I am searching 12 silicon vacancies in crystals that contain nitrogen for a defect formation energy of 11.16 eV, within 0.20 eV, calculating one candidate at a time with PET-OMat-S in UPET 0.3.1. I collected the maximum shift of a host atom of the candidates from earlier calculations:

| candidate | crystal structure | defect | max. shift of a host atom (Å) |
|---|---|---|---|
| Si3Ge3N8 | Pm | Si vacancy (site 3 of 3), cell of 27 atoms | 0.3 |
| SiGeSnN4 | Cm | Si vacancy (4-fold site), cell of 27 atoms | 1.5 |
| Si5GeN8 | Pm | Si vacancy (site 5 of 5), cell of 27 atoms | 0.2 |
| HfSi2N4 | R3m | Si vacancy (3-fold site), cell of 27 atoms | 1.1 |
| HfSi3Ge2N8 | C2 | Si vacancy (site 1 of 2), cell of 27 atoms | 1.8 |
| Si2Ge3SnN8 | Pm | Si vacancy (site 1 of 2), cell of 27 atoms | 0.3 |
| HfSi5N8 | I-4 | Si vacancy (site 1 of 2), cell of 27 atoms | 1.0 |
| Zr3Si3N8 | R3 | Si vacancy, cell of 27 atoms | 0.9 |
| Si2GeN4 | Imma | Si vacancy (6-fold site), cell of 27 atoms | 0.2 |
| ZrSi2Ge3N8 | R-3m | Si vacancy, cell of 27 atoms | 0.3 |
| ZnSiN2 | R-3m | Si vacancy, cell of 27 atoms | 0.2 |
| Si2N2O | Cmc2_1 | Si vacancy, cell of 29 atoms | 0.3 |

From what I have seen before for silicon vacancies in crystals that contain nitrogen, the defect formation energy tends to fall as the maximum shift of a host atom rises. I pick candidates on that basis. The first candidate is the Si vacancy in Si2Ge3SnN8, and its defect formation energy comes out as 10.89 eV. To bring the value up I chose the Si vacancy in Si5GeN8, whose maximum shift of a host atom of 0.2 Å is smaller. Its result is 11.11 eV. This is within tolerance, so the search ends here after two runs.